Locating the share of Si replaced by Ge that sets the density of SiO2 (P6_3/mmc)

Calculations with PBE in VASP 6.6.1 were used to find the share of Si replaced by Ge at which SiO2 (P6_3/mmc) has a density of 2.397 g/cm³, within 0.040 g/cm³. Only the settings 0, 25, 50, 75 and 100 % can be computed.

A first calculation at 100 % yielded 2.719 g/cm³. The search began at an extreme setting. That run gave a value above the target. All remaining candidates therefore lie on one side. The next run, at 75 %, gives 2.559 g/cm³. Drawing a straight line through the last two results gives about 50 % for the target. The closest setting available, 50 %, gave 2.374 g/cm³. The run at 50 % gave 2.374 g/cm³, which meets the target of 2.397 g/cm³. The search took three runs.